Search for a target ionisation energy among films that contain lithium

Which of 14 films that contain lithium has an ionisation energy of 7.484 eV, to within 0.100 eV? The ionisation energy is obtained candidate by candidate from PBE calculations in Quantum ESPRESSO 7.5.

The table below lists the band gap of each candidate, taken from earlier calculations.

```
candidate,crystal structure,film,band gap (eV)
Li4BrCl3(11-20),R-3m,5.6 Å,4.2
Na3Li3Sb2(11-20),P3m1,7.6 Å,0.7
Li3PSe2S2(110),Fmm2,8.7 Å,2.3
Li3Bi(0001),P6_3/mmc,17.0 Å,0.7
LiInTe2(110),I-42d,6.9 Å,1.7
Li2ZnCdP2(11-20),R3m,8.4 Å,1.1
LiNO2(100),Imm2,9.9 Å,2.6
Li3Zn2SbO6(010),C2/m,13.7 Å,2.3
LiNbS3(11-20),R3c,6.3 Å,1.1
LiAgF2(110),I-42d,3.7 Å,2.9
LiCl(11-20),wurtzite,5.9 Å,5.8
Li3As(11-20),P6/mmm,11.3 Å,0.9
LiZnSb(10-10),P6_3mc,15.5 Å,0.3
LiBC5(010),Amm2,11.5 Å,0.3
```

Among films that contain lithium, a larger band gap has in earlier results mostly gone together with a higher ionisation energy, and the selection follows this relation.

1. For the first candidate, LiNbS3(11-20), the calculation gives 6.113 eV.
2. The value lies below the target. The search therefore moves to LiAgF2(110), with a larger band gap of 2.9 eV, and obtains 6.382 eV.
3. A result below the target calls for a crystal with a larger band gap. The next candidate, Li4BrCl3(11-20) (4.2 eV), gives 6.149 eV.
4. Contrary to the guide, the result for Li4BrCl3(11-20) lies further from the target. The band gap alone does not decide the outcome, so the search proceeds. Since the result is too low, LiCl(11-20) is chosen next for its larger band gap (5.8 eV). Its calculation yields 7.435 eV.

This crystal thus meets the target of 7.484 eV within the tolerance and ends the search after four runs.